Target formation energy within crystals that contain scandium

Which of 10 crystals that contain scandium has a formation energy of −1.01 eV/atom within 0.09 eV/atom? Formation energy is calculated one candidate at a time with PBEsol in the unnamed plane-wave code.

Earlier calculations give the mean nearest-neighbour distance of each candidate:

| candidate | structure | mean nearest-neighbour distance (Å) |
|---|---|---|
| ScTaO4 | P-4m2 | 2.0097 |
| ScAlBi2O6 | R3 | 2.0322 |
| ScZnAu6 | Cm | 2.8400 |
| YSc2In3N6 | Imm2 | 2.2656 |
| LaLuSc2O6 | R32 | 2.1026 |
| ScTaS2 | P-6m2 | 2.4811 |
| Sc2GaN3 | P-6m2 | 2.0786 |
| ScHf3N4 | Pm-3m | 2.2440 |
| MgSc2HfO6 | P-3m1 | 2.0231 |
| YSc8AlGa2N12 | C2/m | 2.1718 |

Among crystals that contain scandium, those with a larger mean nearest-neighbour distance have mostly had a higher formation energy in earlier results, which guides the search.

ScHf3N4 first. Its formation energy comes out as −1.98 eV/atom. Since the result falls short, the next pick has a larger mean nearest-neighbour distance: ScTaS2 at 2.4811 Å, yielding −1.06 eV/atom. This crystal is the one looked for, and the search ends here.